The aim is to locate the biaxial strain in the (001) plane for which the density of Si3Sn (P-4m2) comes to 3.435 g/cm³ within 0.010 g/cm³, using PBE in VASP. Runs are only possible at -3, -1.5, 0, +1.5 and +3 %, so the answer has to come from one of those settings.

The search begins at -1.5 %, which gives 3.597 g/cm³. Because stretching a crystal usually lowers its density, a result that is too high points toward +1.5 %. Running that setting gives 3.468 g/cm³. The last step went the right way but not far enough, so the next run is further on at +3 %, giving 3.409 g/cm³. The target of 3.435 g/cm³ lies between the results for +1.5 % and +3 %, which are neighbouring settings, but neither result is within the tolerance. The closest is +3 % at 3.409 g/cm³, and a straight line between the two results would reach the target at about +2.3 %.